To find which of 8 crystals of space group Cmm2 reaches a density of states near the Fermi level of 0.291 states/eV per atom within 0.030 states/eV per atom, the candidates are calculated one by one with LDA in GPAW 26.7.0. Before these calculations, all structures were relaxed with r2SCAN. Each candidate's mean atomic mass is known in advance, as the following table shows.

```
candidate   mean atomic mass (u)
Si3Ge2PbC2                    58
Ta5W3                        182
NbMo                          94
Si5Sn2Pb                      73
Si3Ge2SnC2                    47
W3Mo5                        129
Nb5W3                        127
Cr5W3                        101
```

Earlier results for crystals of space group Cmm2 show that those with a higher mean atomic mass mostly have a higher density of states near the Fermi level. This guides the choice among the candidates.

For Nb5W3, the first candidate, the density of states near the Fermi level comes out as 0.900 states/eV per atom. With the value too high, Si3Ge2SnC2 follows, having a lower mean atomic mass of 47 u. It gives 0.211 states/eV per atom. A straight line through the last two results puts the target at a mean atomic mass of about 56 u. Of the candidates left, Si3Ge2PbC2 comes nearest at 58 u, and it gives 0.278 states/eV per atom. This crystal is therefore the one that was sought.